LaP (rock salt): finding the pressure that gives a chosen maximum zone-centre phonon frequency without LO shift

We seek the pressure at which the maximum zone-centre phonon frequency without LO shift of LaP (rock salt) comes to 188 cm⁻¹, within 2 cm⁻¹. Each run is a calculation with PBEsol in Quantum ESPRESSO. Runs are possible at 0, 2, 4 and 8 GPa and at no other setting.

The first run, at 0 GPa, gives 170 cm⁻¹.

The opening run sat at one end of the range of settings. Its value is too low. This leaves only the settings on one side. The search continues with 4 GPa, which yields 188 cm⁻¹.

The tolerance is satisfied. The search therefore ends.